Here the task is to find the strain along [100] under uniaxial stress that brings the density of Ga2CdS4 (I-4) to 4.072 g/cm³, with a tolerance of 0.004 g/cm³. The runs are done with PBEsol in GPAW. The runs I have available cover -3, -1.5, 0, +1.5 and +3 % and nothing in between.

I begin at 0 %, which gives 4.034 g/cm³. So far the result is too low, and I know that stretching a crystal usually lowers its density. That points me to -3 %. It gives 4.073 g/cm³. The result lies within the tolerance of the target, so I am done after two runs. Interpolated between the runs, the setting for exactly 4.072 g/cm³ comes to about -2.92 %.